## Search for a given density of states near the Fermi level among crystals that contain tantalum

Among 12 crystals that contain tantalum, one is sought whose density of states near the Fermi level equals 0.42 states/eV per atom, to within 0.01 states/eV per atom. Candidates are calculated one after another with HSE06, using the unnamed plane-wave code. Earlier calculations provide the volume per atom of each candidate, as listed in the following table.

<table>
<tr><th>candidate</th><th>structure</th><th>volume per atom (Å³)</th></tr>
<tr><td>Ta2WCN2</td><td>Pm</td><td>11.17</td></tr>
<tr><td>TaW5Mo2</td><td>I4/mmm</td><td>15.91</td></tr>
<tr><td>TaNb3B4</td><td>Pm-3m</td><td>12.04</td></tr>
<tr><td>ZrTaN2</td><td>Pmma</td><td>11.11</td></tr>
<tr><td>Ta2Mo3</td><td>I4/mmm</td><td>16.29</td></tr>
<tr><td>Ta2VN3</td><td>R32</td><td>9.97</td></tr>
<tr><td>Ta2NbRuN4</td><td>Pmm2</td><td>10.63</td></tr>
<tr><td>Ti2Ta2CN</td><td>P3m1</td><td>13.04</td></tr>
<tr><td>TaAlN</td><td>P4/nmm</td><td>13.34</td></tr>
<tr><td>ZrTaC2</td><td>R-3m</td><td>11.85</td></tr>
<tr><td>HfTaCN</td><td>R3m</td><td>11.36</td></tr>
<tr><td>HfTa3Si2</td><td>Fmm2</td><td>16.54</td></tr>
</table>

Prior results for crystals that contain tantalum suggest that the density of states near the Fermi level is mostly higher where the volume per atom is larger, and the search makes use of this relation. The initial candidate, TaAlN, gives a value of 0.29 states/eV per atom. As the result is too low, Ta2Mo3 is chosen next, its volume per atom of 16.29 Å³ being larger. It produces 0.44 states/eV per atom. The last two results, taken along a straight line, suggest a volume per atom near 15.90 Å³. Among those not yet calculated, TaW5Mo2 comes closest at 15.91 Å³. Its result is 0.34 states/eV per atom. Taken together with the guiding rule, the results place the volume per atom of the desired crystal between 15.91 Å³ and 16.29 Å³, in keeping with the target of 0.42 states/eV per atom. No candidate yet to be examined has a volume per atom in this range, and the search therefore concluded without a result. Of the crystals computed, Ta2Mo3 came closest, with 0.44 states/eV per atom.